SrCaTi2O6 (Amm2): the biaxial strain in the (001) plane that gives a wanted density

At which biaxial strain in the (001) plane does the density of SrCaTi2O6 (Amm2) reach 4.63 g/cm³, within 0.01 g/cm³? Calculations with PBEsol in the unnamed plane-wave code answer this. No setting other than -3, -2, -1 and 0 % can be run.

At −3 %, the starting value is 4.72 g/cm³. The current value is too high. Stretching a crystal usually lowers its density, so −2 % is the next choice, and it gives 4.66 g/cm³.

Still short of the target after the last step, we go further to −1 %, which yields 4.61 g/cm³. No available setting reaches 4.63 g/cm³ within tolerance. It lies between the results for the neighbours −2 % and −1 %, of which −1 % is closer, with 4.61 g/cm³. A straight line between them gives about −1.4 %.